Which of 14 crystals of three elements reaches a shear modulus of 55.66 GPa? A deviation of up to 3.00 GPa is accepted. The candidates are calculated one after the other, using SevenNet-l3i5+D3(BJ) in SevenNet. Input data: the mean nearest-neighbour distance of each candidate, from earlier calculations.

| candidate | structure | mean nearest-neighbour distance (Å) |
|---|---|---|
| Bi2Te2O | C2/m | 2.837 |
| Cs3MgCl5 | I4/mcm | 2.851 |
| AlInO3 | R3c | 1.938 |
| La5ScO9 | R3 | 2.269 |
| Hf2Se3S | P-3m1 | 2.616 |
| ScTaO4 | Cmmm | 2.007 |
| TiSiO4 | P2 | 1.682 |
| InAlSb2 | I-42d | 2.706 |
| TiSiO4 | Cmmm | 1.826 |
| SiCO4 | C222_1 | 1.429 |
| Ga6SeS5 | Cm | 2.352 |
| ScInO3 | R3c | 2.085 |
| GaIn3N4 | P-43m | 2.053 |
| Y3AlO6 | R3 | 2.039 |

For crystals of three elements, earlier results link the mean nearest-neighbour distance to the shear modulus. A larger mean nearest-neighbour distance mostly means a lower shear modulus. Candidates are chosen accordingly.

First, TiSiO4 (P2) is tried. Its shear modulus is 16.74 GPa. The last result is too low. A crystal with a smaller mean nearest-neighbour distance is next. This is SiCO4, with a mean nearest-neighbour distance of 1.429 Å. It gives 58.47 GPa. SiCO4 meets the target with 58.47 GPa. The search took two runs.